Selecting a crystal from crystals of three elements by its density

Which of 11 crystals of three elements has a density of 6.3 g/cm³, to within 0.3 g/cm³? To answer this, the density is calculated candidate by candidate with PBEsol, using the unnamed plane-wave code. The table below gives the known mean atomic mass of all candidates.

| candidate | mean atomic mass (u) |
|---|---|
| HfNbN (P4/nmm) | 95 |
| V3MoN4 (P-6m2) | 38 |
| CuAgGe2 (P-3m1) | 79 |
| Mn4Co3Ni (P4/mmm) | 57 |
| ScAuO2 (R-3m) | 68 |
| MgGeO2 (P2_1/m) | 32 |
| Mg5CdSe6 (Cm) | 59 |
| PtRhMo2 (Pmm2) | 122 |
| Ti3NbN4 (P4/mmm) | 37 |
| Al2NiRu (P4/mmm) | 53 |
| GaIn3As4 (Cm) | 89 |

For crystals of three elements, earlier results indicate that a higher mean atomic mass mostly comes with a higher density, so the next candidate is picked accordingly. The search starts with Mn4Co3Ni, whose density is calculated to be 8.4 g/cm³. This is too high, so the next candidate should have a lower mean atomic mass. We choose Ti3NbN4, whose mean atomic mass is 37 u, and obtain 6.3 g/cm³. The crystal therefore matches the target within the tolerance and is the one the search was looking for.